Calculations with PBE, run in VASP 6.6.1, are used to find the strain along [001] under uniaxial stress that gives TiSnPb2O6 (Fm-3m) a band gap of 2.46 eV within 0.01 eV. Calculations are possible at 0, +1, +2 and +3 % and at no other settings.

At 0 %, the first calculation yields 2.53 eV.

The first value, obtained at the extreme setting, exceeds the target. Only one side is left open, and the next run, with +1 %, gives 2.46 eV. The result lies within the tolerance of the target value, so the search is complete after two runs.